Exercise: search 9 crystals of space group I-42d for a minimum direct gap of 2.1 eV. The tolerance is 0.2 eV. We calculate one candidate at a time with LDA in Quantum ESPRESSO. The geometries used here come from an earlier relaxation with PBEsol.

We already have the mean atomic mass for each crystal. It is shown in the table.

| candidate | mean atomic mass (u) |
|---|---|
| MgGeN2 | 31.24 |
| Zn2SiO4 | 31.83 |
| InBN2 | 38.41 |
| AlAgSe2 | 73.20 |
| MgZnO2 | 30.42 |
| SiO2 | 20.03 |
| LiBO2 | 12.44 |
| GeO2 | 34.88 |
| MgGeAs2 | 61.69 |

Among crystals of space group I-42d, a higher mean atomic mass mostly goes with a smaller minimum direct gap. This is known from earlier results. It helps us choose the next candidate. The first candidate is LiBO2. Its minimum direct gap comes out as 7.2 eV. The last result lies above the target. We pick MgGeAs2, since its mean atomic mass of 61.69 u is higher. Its result is 0.6 eV. This is too low. So we choose a crystal with a lower mean atomic mass: InBN2, with 38.41 u. It gives 2.0 eV. That is close enough to 2.1 eV. This crystal is our answer.